The question is which of 15 crystals of three elements has a shear modulus of 45.01 GPa, within 4.00 GPa. The shear modulus is calculated with PBEsol in GPAW, one candidate at a time. For each candidate, the volume per atom is known from previous calculations:

| candidate | structure | volume per atom (Å³) |
|---|---|---|
| Hg2TeS | P3m1 | 29.936 |
| LuZnSn | half-Heusler | 22.058 |
| Hf2N2O | I4/mmm | 17.250 |
| HfPtSi | half-Heusler | 18.440 |
| Zn2TeSe | P3m1 | 25.055 |
| KNaSe | P4/nmm | 30.879 |
| SiSn3C4 | P-43m | 14.302 |
| Si7SnC8 | F-43m | 11.025 |
| GaAsS4 | I-4 | 23.335 |
| Ga5CuS8 | P-42m | 20.392 |
| LiSbTe2 | R-3m | 27.288 |
| SrMgGe | half-Heusler | 28.336 |
| KNaCl2 | P4/mmm | 26.491 |
| YAlN2 | R-3m | 11.273 |
| Al4Sb3P | P-43m | 26.705 |

In earlier results for crystals of three elements, the shear modulus was mostly lower where the volume per atom was larger. I took this as the guide for the search.

For Hg2TeS, the first candidate, the result is 12.54 GPa.

The result is below the target, so I took Zn2TeSe, with a smaller volume per atom of 25.055 Å³. It gives 25.45 GPa.

A linear estimate through the last two results puts the volume per atom at about 17.660 Å³. The nearest remaining crystal, Hf2N2O at 17.250 Å³, gives 42.51 GPa.

So this crystal is the one that was wanted, and no further candidates need to be checked.